Among 10 crystals that contain oxygen, the one with a band gap of 6.3 eV, within 0.2 eV, is sought. The band gap is calculated for one candidate at a time with r2SCAN in the unnamed plane-wave code.

The table below summarizes the mean atomic mass of each candidate, which does not need to be calculated.

| candidate | structure | mean atomic mass (u) |
|---|---|---|
| TiO2 | I4/m | 26.6 |
| SiO2 | P2_13 | 20.0 |
| MgO | rock salt | 20.2 |
| NiO | CsCl type | 37.3 |
| ZrO2 | fluorite | 41.1 |
| HfO2 | I4/m | 70.2 |
| SiO2 | Ia-3 | 20.0 |
| CaWO4 | I4_1/a | 48.0 |
| SiO2 | Pmma | 20.0 |
| LaOF | P4/nmm | 58.0 |

Earlier results for crystals that contain oxygen show that those with a higher mean atomic mass mostly have a smaller band gap. This was used to guide the choice of candidates.

The calculation for HfO2, chosen as the first candidate, gives 4.3 eV.

As the value falls short of the target, a candidate with a lower mean atomic mass is chosen, namely CaWO4 (48.0 u), which yields 4.6 eV.

Since the value is too low, the search moves to a lower mean atomic mass. For NiO, with 37.3 u, 0.0 eV is obtained.

The result for NiO moved away from the target, contrary to the rule of thumb, so the mean atomic mass alone does not determine the outcome. The search is continued. A crystal with a lower mean atomic mass is required because the result lies below the target. SiO2 (P2_13), with a mean atomic mass of 20.0 u, is calculated next and gives 6.4 eV.

This crystal is thus the one sought, and no further candidates were calculated. In total, four runs were made.